Target: a strain normal to the plane of 1.05 % for Hf3GeO8 (P-43m), within 0.20 %. Setting varied: biaxial strain in the (111) plane. Method: SevenNet-l3i5 in SevenNet. Keep in mind that the calculations are available at -2, -1, +1 and +2 % and at no other settings.

At +2 %, the result is -2.14 %.

The current value is too low, and a crystal that is stretched in a plane usually gets thinner across it. This points to -1 % as the next setting. The run gives 1.13 %.

That meets the target within the tolerance, which ends the search after two runs.

For reference, interpolating between the runs puts exactly 1.05 % at about -0.93 %.